Using PBEsol in the unnamed code, we search for the biaxial strain in the (100) plane that gives Zr2CN (P4/mmm) a density of 7.21 g/cm³, within 0.02 g/cm³. At settings other than -1.5, 0, +1.5 and +3 %, no runs could be done.

We start at 0 %, which gives 7.06 g/cm³. Up to this point the value was too low. It is known that stretching a crystal usually lowers its density, so the search moved to -1.5 % and obtained 7.21 g/cm³. The result lies close enough to 7.21 g/cm³ to count as a match, and the search stopped here.